Search among crystals of three elements for a target density

The aim was to find, among 13 crystals of three elements, one whose density is 1.55 g/cm³ to within 0.20 g/cm³. I used PBE in the unnamed plane-wave code and calculated one candidate at a time. Below, each candidate is listed with its known mean atomic mass.

| candidate | structure | mean atomic mass (u) |
|---|---|---|
| YTaP2 | P-6m2 | 82.95 |
| TiMoSi6 | Amm2 | 39.04 |
| K2Nb2O | P-3m1 | 56.00 |
| Mg4CdS3 | Pm-3m | 38.23 |
| SiBBr | P4/mmm | 39.60 |
| Zr3TiGe8 | C222 | 75.21 |
| RuSiGe3 | P4/mmm | 69.41 |
| MgZn2S3 | P31m | 41.87 |
| BaAgF3 | cubic perovskite | 60.44 |
| FePb2O4 | spinel | 76.32 |
| Al3B2N | P6/mmm | 19.43 |
| CaIn2As2 | P6_3/mmc | 83.91 |
| Co3NiSi4 | R3 | 43.48 |

Among crystals of three elements, earlier results show that those with a higher mean atomic mass mostly have a higher density. I used this to guide the choice.

For the first candidate, FePb2O4, the density is 8.03 g/cm³.

Too high, so I looked for a lower mean atomic mass and took Al3B2N (19.43 u). The result is 1.47 g/cm³.

I stopped at Al3B2N, which gives 1.47 g/cm³ and so meets the target.